My aim was to find the pressure for which the volume per atom of Ni7Si2Ge2 (P3m1) comes to 11.503 Å³ with an accuracy of 0.020 Å³. I did this with PBEsol in VASP. The settings available to me were 0, 2, 4, 6 and 8 GPa, and no others.

The first calculation was at 8 GPa, and the result was 11.195 Å³.

The value so far was too low. Since pressure lowers the volume per atom, I moved to 6 GPa, which gave 11.296 Å³.

A straight line through the last two runs reaches the target at about 1.9 GPa. The nearest setting I could use was 2 GPa, and it gave 11.513 Å³.

That is close enough to the target of 11.503 Å³, and the search ended after three runs.